Screening crystals that contain germanium for a given density

Target: a density of 8.430 g/cm³, within 0.200 g/cm³. Candidates: 13 crystals that contain germanium. Method: AM05 in VASP, one candidate per run.

The mean atomic mass of every candidate is already known and is listed below.

```
candidate        structure  mean atomic mass (u)
CeAg2Ge2            I4/mmm                100.22
GeO2                P6_222                 34.88
Mn2ZnCoGe2           P-6m2                 63.24
MnCoAgGe             F-43m                 73.59
SiGe           zinc blende                 50.36
SiGeO4                Pnc2                 27.45
V6RuGe                Pm-3                 59.92
BaMgGe              P4/nmm                 78.09
Ba2GeO4             I4/mmm                 58.76
Mg2Ge         antifluorite                 40.41
TiGeO4               I-4m2                 30.75
Nb2Mo2Si5Ge3          Amm2                 61.34
RhGe           zinc blende                 87.77
```

Among crystals that contain germanium, a higher mean atomic mass has mostly gone with a higher density in earlier results. The search uses this as a guide.

1. Run 1: GeO2, with a density of 3.515 g/cm³.
2. The result falls short of the target. Next comes RhGe, whose mean atomic mass is higher at 87.77 u. Result: 7.247 g/cm³.
3. Too low. A crystal with a higher mean atomic mass is chosen, CeAg2Ge2 (100.22 u), and gives 8.527 g/cm³.

With this result inside the tolerance, the crystal is identified and the search is complete after three runs.